# Finding the strain along [0001] under uniaxial stress that gives MgZrBi2 (R-3m) a target transverse strain

Target: a transverse strain of 0.448 % for MgZrBi2 (R-3m), within 0.040 %. The setting varied is strain along [0001] under uniaxial stress, and each run is carried out with MACE-MPA-0 in MACE 0.3.16. The permitted settings are fixed at -1, -0.5, +0.5 and +1 %, and no other values can be requested.

Starting at -0.5 % gives a value of 0.227 %. Because a crystal that is stretched in one direction usually shrinks across it and the current value is too low, the workflow selects -1 % as the next setting. It returns 0.433 %. This meets the target of 0.448 % within the tolerance, which concludes the search.